The effective electron mass of crystals that contain indium: a search for a given value

To identify which of 10 crystals that contain indium reaches an effective electron mass of 0.249 mₑ within 0.020 mₑ, the effective electron mass is calculated candidate by candidate with optB86b-vdW as implemented in VASP. The crystal structures had previously been relaxed with r2SCAN. Values of the band gap are available from earlier calculations for all candidates and are collected in the table below.

```
candidate    structure  band gap (eV)
ScIn3O6             Cm            1.9
InAgS2           I-42d            0.4
ScZnInO4           R3m            1.8
Al3In2As3P2        R3m            0.9
In2TeS2         I4_1md            1.5
Sc3Al2InN6          Cm            1.3
Sc3AlIn2N6          Cm            1.4
ScInN2              Cm            1.4
AlIn2As2P         Imm2            0.5
AlIn3N4             Pm            0.4
```

The choice of candidates was guided by earlier results for crystals that contain indium, according to which those with a larger band gap mostly show a larger effective electron mass.

For In2TeS2, the first crystal calculated, the effective electron mass comes out as 0.219 mₑ.

The result lies below the target. Accordingly, ScZnInO4, whose band gap of 1.8 eV is larger, is calculated next and gives 0.263 mₑ.

The target of 0.249 mₑ is reached within the tolerance, and the search was completed after two runs with this crystal.